An electron affinity of 2.0 eV, to within 0.1 eV, is sought among 11 films that contain silicon. One candidate at a time is calculated with PBEsol in GPAW. Prior to these calculations, all structures were relaxed using PBE.

The table below lists the candidates together with their band gap, as obtained in earlier calculations.

```
candidate	crystal structure	film	band gap (eV)
SiC(10-10)	P6_3mc	5.4 Å, H-capped	3.039
In2Si2O7(110)	C2/m	15.7 Å	2.147
Si2SO3(0001)	–	7 Å, S at the surface	2.764
Si2Ge3O10(001)	–	7 Å, Si at the surface	0.357
CdSiAs2(110)	I-42d	6.3 Å	0.447
Si2SeO3(0001)	–	7 Å, Se at the surface	2.299
SiSn(110)	zinc blende	10.7 Å, H-capped	0.899
SiGe(10-10)	wurtzite	3.4 Å, H-capped	1.681
Si2GeN4(010)	P2_1/m	7.5 Å	0.939
Si2N2O(010)	Cmc2_1	8.3 Å	2.959
HfSiSe(100)	P4/nmm	7.1 Å	0.201
```

In earlier results for films that contain silicon, the band gap and the electron affinity mostly change in opposite directions: a larger band gap is accompanied by a smaller electron affinity. The choice of candidates follows this trend.

The first crystal calculated is SiSn(110), with an electron affinity of 3.6 eV.

The value exceeds the target. Next, Si2SeO3(0001) is chosen for its larger band gap (2.299 eV), and 4.1 eV is obtained.

For Si2SeO3(0001), the rule of thumb fails, as the result departs from the target. Other factors besides the band gap must play a part, and the search proceeds. As the value lies above the target, SiC(10-10) is selected, having a larger band gap of 3.039 eV. It gives 2.0 eV.

This crystal is accordingly taken as the one that was looked for, and no further crystals are examined.